For Al4C3 (R-3m), the strain along [0001] under uniaxial stress is sought at which the volume per atom equals 11.77 Å³, with a tolerance of 0.01 Å³. The values are obtained from calculations with PBE+D3(BJ) in SIESTA. The set of permitted settings comprises 0, +1, +2 and +3 % and nothing beyond these.

The search begins at 0 %, where the result is 11.49 Å³. It is known that stretching a crystal usually gives it more volume. As the value at this stage is too low, the search proceeds to +1 %, which gives 11.58 Å³. The last two runs, joined by a straight line, indicate the target at roughly +3.1 %. The closest setting that can be used is +3 %, where the result is 11.77 Å³. This agrees with the target within the tolerance, so no further calculation is required.